I was looking for one among 9 films with (100) faces that contain chlorine with a surface energy of 0.248 J/m², to within 0.020 J/m². Each candidate was calculated in turn in the unnamed code using PBEsol.

Values of mean nearest-neighbour distance for all candidates were available from earlier calculations, as follows:

| candidate | crystal structure | film | mean nearest-neighbour distance (Å) |
|---|---|---|---|
| Na3LiAgBr2Cl3(100) | Imm2 | 4.0 Å | 2.5367 |
| SmClO(100) | P4/nmm | 3.9 Å | 2.4034 |
| PbClF(100) | P4/nmm | 6.1 Å | 2.5786 |
| Sr2FeClO3(100) | P4/nmm | 7.7 Å | 2.2064 |
| K2Na3Cl5(100) | I4/mmm | 4.2 Å | 2.7402 |
| SrCl2(100) | Pnnm | 9.9 Å | 2.8177 |
| Cs3Rb3IBr2Cl3(100) | Cmm2 | 8.7 Å | 3.4246 |
| SrBiClO2(100) | Cmcm | 11.4 Å | 2.3587 |
| CsCuBrCl2(100) | Cmcm | 7.2 Å | 2.6246 |

Among films with (100) faces that contain chlorine, earlier results showed mean nearest-neighbour distance and surface energy mostly moving in opposite directions: a larger mean nearest-neighbour distance usually meant a lower surface energy. This guided the choice.

My first pick was PbClF(100), with a result of 0.377 J/m². That was too high, so I took a crystal with a larger mean nearest-neighbour distance next: SrCl2(100), with a mean nearest-neighbour distance of 2.8177 Å. It gave 0.261 J/m². After two runs, SrCl2(100) gave 0.261 J/m², which was within tolerance.